To find the biaxial strain in the (010) plane that gives Cu2Ag3AuSn2 (Pm) a density of 10.41 g/cm³ (within 0.02 g/cm³), I ran UPET 0.3.1 with PET-MAD-S 1.6 at several settings. Keep in mind that the settings are limited to -1.5, 0, +1.5 and +3 %.

At 0 %, the result was 10.53 g/cm³.

The value so far is too high. We know that stretching a crystal usually lowers its density. So I tried +3 % next. It gives 10.29 g/cm³.

A straight line through the last two runs reaches the target at about +1.5 %. The nearest available setting is +1.5 %. It gave 10.40 g/cm³.

This lies within the tolerance of the target. The search took three runs.